Among 11 crystals that contain niobium, we seek a Young's modulus of 265.90 GPa, allowing a deviation of 9.00 GPa. Calculations with PET-MAD-S 1.6 in UPET proceed one candidate at a time.

For each candidate, the formation energy is already known from previous calculations. The table collects these values.

| candidate | formation energy (eV/atom) |
|---|---|
| TiNbAl6 (C2/m) | -0.4561 |
| Ta5NbN6 (P-62m) | -1.3069 |
| Ta2Nb2N5 (Cm) | -1.2792 |
| ZrTi2NbSi6Ge2 (C222) | -0.4821 |
| HfTaNb2N4 (P-6m2) | -1.4759 |
| TaNbAs2P2 (Cm) | -0.6464 |
| Nb4AlSiN2 (P-6m2) | -0.8053 |
| TaNbCN (P3) | -0.8189 |
| TaNb2CN2 (Imm2) | -1.0306 |
| Nb2Ru (I4/mmm) | -0.2238 |
| NbPtRh2 (P4/mmm) | -0.6681 |

The choice of the next candidate follows a trend seen in earlier results for crystals that contain niobium: a higher formation energy mostly comes with a lower Young's modulus. For TaNbAs2P2, our first candidate, the calculation yields 208.10 GPa. Too low a value calls for a lower formation energy. With -0.8053 eV/atom, Nb4AlSiN2 fits, and its calculation yields 264.14 GPa. The result meets the target of 265.90 GPa, so this crystal is the one sought.